Search over biaxial strain in the (100) plane for a set mean nearest-neighbour distance in Ba3In2O6 (I4/mmm)

Aim: find the biaxial strain in the (100) plane at which Ba3In2O6 (I4/mmm) has a mean nearest-neighbour distance of 2.2446 Å, within 0.0010 Å. The runs use PBEsol in VASP. Only -2.4, -1.6, -0.8 and 0 % are on offer as run settings.

The first run, at 0 %, gives 2.2525 Å.

−0.8 % was chosen next because stretching a crystal usually moves its atoms apart and the last value was too high. It comes out at 2.2452 Å.

Inside the tolerance, so no further runs are needed. Two runs in all.